### Finding the biaxial strain in the (001) plane that gives HfSiO4 (I4_1/amd) the wanted in-plane stress

What we want is the biaxial strain in the (001) plane at which HfSiO4 (I4_1/amd) has an in-plane stress of -6.3 GPa, give or take 1.0 GPa. To find it, we run PET-OMat-S+D3(BJ) calculations in UPET. Before guessing, remember that the setting can only be -3, -1.5, +1.5 and +3 %, because those are the runs we are able to do.

Starting with -3 %, the result is -14.0 GPa. We are too low at this point. The physics helps here: more stretching needs more tensile stress. So we move to -1.5 %, and that gives -6.6 GPa. Close enough to -6.3 GPa, and the search ends after two runs.